## Target mean nearest-neighbour distance for GeSn3O8 (Cmmm): search over strain along [001] under uniaxial stress

The aim is to find the strain along [001] under uniaxial stress at which the mean nearest-neighbour distance of GeSn3O8 (Cmmm) reaches 1.9877 Å, within 0.0006 Å. This is determined by calculations with PBE in Quantum ESPRESSO. Calculations are available only at the following settings: -3, -2, -1 and 0 %.

At 0 %, the first run yields 1.9954 Å.

It is known that stretching a crystal usually moves its atoms apart. As the value was too high, the search moved to -1 %, and the result was 1.9925 Å.

The linear estimate from the last two runs is about -2.7 %. The run is made at -3 %, the nearest available setting, and gives 1.9830 Å.

A straight line through the last two runs reaches the target at about -2.0 %. The nearest available setting is -2 %, which gives 1.9879 Å.

The deviation from the target is within the tolerance. The search therefore ends.